Among 8 crystals of three elements, a crystal is sought whose shear modulus equals 60 GPa to within 4 GPa. Candidates are calculated one after the other with SevenNet-l3i5 in SevenNet. For each candidate, the volume per atom has been obtained in earlier calculations. These values are as follows.

```
candidate  structure  volume per atom (Å³)
YAsO4       I4_1/amd                  13.6
HfTiMo2         P2/m                  17.4
MgCuO2            Cm                  11.9
FeCo3Si4          R3                  10.9
In2SbP          P3m1                  31.6
TiMo3N4         P2/m                  10.1
Zr2HfN3         Immm                  12.1
Ti6GaSn        P-6m2                  17.2
```

In earlier results for crystals of three elements, the volume per atom and the shear modulus mostly move in opposite directions: a larger volume per atom goes with a lower shear modulus. This is used to select candidates.

1. For MgCuO2, the first candidate, the calculated shear modulus is 20 GPa.
2. This is too low, so a crystal with a smaller volume per atom is taken next: TiMo3N4, whose volume per atom is 10.1 Å³. It gives 119 GPa.
3. A straight line through the last two results puts the target at a volume per atom of about 11.2 Å³. Of those left, FeCo3Si4 comes nearest (10.9 Å³), and it gives 76 GPa.

After three runs, no crystal satisfying the criterion has been found. The results obtained and the rule that directed the search indicate a volume per atom in the range from 10.9 Å³ to 11.9 Å³ for the wanted crystal. No candidate that has not yet been tried lies in this range. The nearest value recorded is 76 GPa, for FeCo3Si4.